Calculations with PBEsol in Quantum ESPRESSO are used to find a suitable biaxial strain in the (100) plane for B3PN2 (I-4m2). The target is a phonon-limited hole mobility at 300 K in the strained plane of 356.16 cm²/(V s). The tolerance is 20.00 cm²/(V s). The mobility also draws on other calculations: HSE06 bands from VASP, and GGA electron–phonon couplings from Quantum ESPRESSO. The available settings are limited to -2, -1, 0, +1 and +2 %.

The search starts at 0 %. The result is 98.69 cm²/(V s). The value is too low. One run is not enough to know which way to go. A second run at +1 % provides this. It gives 11.63 cm²/(V s). The last two results define a straight line. This line meets the target at about −3.0 %. The next run uses the nearest setting, −2 %, and gives 405.52 cm²/(V s). The target lies between the results at −2 % and 0 %. The next run is at −1 %, between these two settings. It gives 289.40 cm²/(V s). For −2 % and −1 %, the two results lie on opposite sides of 356.16 cm²/(V s). These settings are neighbours, so no setting in between can be tried. Neither result is within the tolerance. The closer one is 405.52 cm²/(V s), from −2 %. Linear interpolation gives an estimate of about −1.6 %.